Here the pressure is varied until the calculated change in volume per atom of Ti3VSi4 (Pm) lies within 0.400 % of −10.126 %. All runs use PBE in SIESTA. The available settings are 5, 10, 15 and 20 GPa, and runs at any other setting are not possible.

The search begins at 10 GPa, where the calculation gives −5.768 %. As the result is too high and the direction of change is not yet known, the workflow tries 5 GPa next and obtains −3.100 %. A straight line through the last two runs reaches the target at about 18.2 GPa. The nearest available setting is 20 GPa, which gives −10.219 %. This result lies within the tolerance around the target of −10.126 %, so the search stops here after three runs.